### Searching crystals that contain cobalt for a given degree of spin polarisation near the Fermi level

For 8 crystals that contain cobalt I look for a degree of spin polarisation near the Fermi level of 73.1 %, allowing 1.0 %. The degree of spin polarisation near the Fermi level is calculated in VASP with BLYP, one candidate after another. The structures used here had been relaxed beforehand with PBE, not with the method of the calculations themselves. The table below gives the known mean atomic mass of all candidates.

```json
[
  {"candidate": "Lu2ZrCoO6", "structure": "Fm-3m", "mean atomic mass (u)": 59.61},
  {"candidate": "La2ZrCoO6", "structure": "Fm-3m", "mean atomic mass (u)": 52.40},
  {"candidate": "Co3NiPt4", "structure": "Im-3m", "mean atomic mass (u)": 126.98},
  {"candidate": "CoIr2Ru", "structure": "C2/m", "mean atomic mass (u)": 136.11},
  {"candidate": "Fe4Co3Ni", "structure": "Im-3m", "mean atomic mass (u)": 57.36},
  {"candidate": "CoCuHg2", "structure": "P4/mmm", "mean atomic mass (u)": 130.91},
  {"candidate": "Fe2Co2Ni", "structure": "R3m", "mean atomic mass (u)": 57.65},
  {"candidate": "Sr2MnCoO5", "structure": "P4/mmm", "mean atomic mass (u)": 41.01}
]
```

In earlier results for crystals that contain cobalt, crystals with a higher mean atomic mass mostly had a lower degree of spin polarisation near the Fermi level. I rely on this when picking the next candidate. A first calculation, for Fe2Co2Ni, gives a degree of spin polarisation near the Fermi level of 57.1 %. The value falls short of the target. Next comes Sr2MnCoO5, with a lower mean atomic mass of 41.01 u, and it gives 73.1 %. With this result the crystal matches the target, and I stop.